The aim is to find the biaxial strain in the (0001) plane at which the minimum optical phonon frequency of GaIn2SbAs2 (P-3m1) equals 61.3 cm⁻¹ to within 0.6 cm⁻¹. Calculations were performed with r2SCAN in the unnamed code. The computed settings are restricted to -2.4, -1.6, -0.8 and 0 %.

Starting at -0.8 %, the calculation gives 54.8 cm⁻¹. This is below the target. A single run does not show which direction to take, so a second run was made at 0 %, giving 49.6 cm⁻¹. The last two results, connected by a straight line, meet the target at about -1.80 %. At -1.6 %, the closest available setting, the result is 58.7 cm⁻¹. A straight line through the last two runs reaches the target at about -2.06 %. The nearest available setting is -2.4 %, which gives 61.5 cm⁻¹. The deviation from the target of 61.3 cm⁻¹ is within the tolerance, and the search ends after four runs.

The complete set of runs, in the order performed, is given in the following table.

| strain (%) | min. optical phonon at Γ (cm⁻¹) |
|---|---|
| -0.8 | 54.8 |
| 0 | 49.6 |
| -1.6 | 58.7 |
| -2.4 | 61.5 |